Locating the strain along [010] under uniaxial stress that yields the required mean nearest-neighbour distance in BaTi2PbO6 (Amm2)

This entry records a search for the strain along [010] under uniaxial stress that brings the mean nearest-neighbour distance of BaTi2PbO6 (Amm2) to 2.0257 Å, with a tolerance of 0.0006 Å. Each run uses PBEsol in Quantum ESPRESSO 7.5. Runs can be carried out at 0, +0.8, +1.6 and +2.4 %, and nowhere in between.

At 0 %, the first calculation gives 2.0294 Å. With the first result too high at an end of the range, only one side of the settings was left to try. Setting +0.8 % came next and yielded 2.0257 Å. The result is within the tolerance, and no further runs are needed.